At which thickness of a film with (001) faces does the electron affinity of BaSe (rock salt) come to 2.30 eV, within 0.01 eV? We answer this with PBE+D3 calculations in Quantum ESPRESSO. The crystal structures were relaxed beforehand with r2SCAN. Runs are possible only at 6.7, 10, 13.3 and 16.7 Å.

Run 1 at 13.3 Å gives 2.26 eV.

The value is too low. With one run the direction is unknown, so we try 16.7 Å, which gives 2.30 eV. This is within tolerance of the target, so the search ends.